Which of 15 crystals of four elements has a band gap of 1.72 eV, within 0.20 eV? The band gap is calculated with HSE06 in the unnamed code, one candidate at a time.

The mean atomic mass, already known, is listed for each candidate:

| candidate | mean atomic mass (u) |
|---|---|
| ZnBeTeSe (Ima2) | 70 |
| TiNbAl12W2 (Pmmm) | 52 |
| In6SbAsP4 (C222) | 84 |
| La2ScGaO6 (C2/m) | 49 |
| Ba2CeRuO6 (Fm-3m) | 61 |
| BaHfAl2O6 (R32) | 47 |
| WMoSi2Ge2 (Amm2) | 80 |
| ZnBeTeSe (P222_1) | 70 |
| Ga6SbAsP4 (C222) | 62 |
| SnPb4TeSe4 (R3m) | 139 |
| Ba2HfTiO6 (P4/mmm) | 60 |
| Zr4TiSn3O16 (Pmm2) | 43 |
| Al6SbAsP4 (C222) | 40 |
| Na2TaNbO6 (R3) | 42 |
| Y2ScAlO6 (C2/m) | 35 |

Guide: for crystals of four elements, earlier results show a smaller band gap mostly where the mean atomic mass is higher. The first candidate is Ba2CeRuO6, with a band gap of 0.00 eV. Below the target, so a lower mean atomic mass is needed: Al6SbAsP4, at 40 u, gives 1.80 eV. This is the crystal sought. The search took two runs.